## Biaxial strain in the (001) plane as a control parameter for the volume per atom of NbWSi4 (C2/m)

The biaxial strain in the (001) plane at which the volume per atom of NbWSi4 (C2/m) reaches 13.38 Å³, within 0.03 Å³, was determined from PBEsol calculations performed with VASP 6.6.1. No runs are possible at settings other than -3, -2, -1 and 0 %.

The search was started at -1 %, where 13.71 Å³ was found. The value obtained so far was too high. Since stretching a crystal usually gives it more volume, the search moved to -3 %, which gave 13.37 Å³. This result agrees with the target within the tolerance, so that no further runs were required. Exactly 13.38 Å³ would be reached at approximately -2.94 %, as estimated by interpolation between the runs.